### Search over pressure for a chosen lattice parameter a of AlB3N4 (R3m)

The task is to find the pressure at which the lattice parameter a of AlB3N4 (R3m) reaches 2.707 Å, within 0.001 Å. Calculations with MACE-MPA-0 in MACE answer this. Calculations are available only at 0, 1.5, 3 and 4.5 GPa.

The first run is at 0 GPa. It gives 2.712 Å. A result that is too high calls for a change of setting. The change is chosen because pressure usually shortens the lattice parameters. 3 GPa is taken next. It yields 2.703 Å. The straight line through the last two points gives 1.7 GPa. The nearest possible setting is 1.5 GPa. There the value is 2.707 Å. The tolerance is met. The search took three runs in total.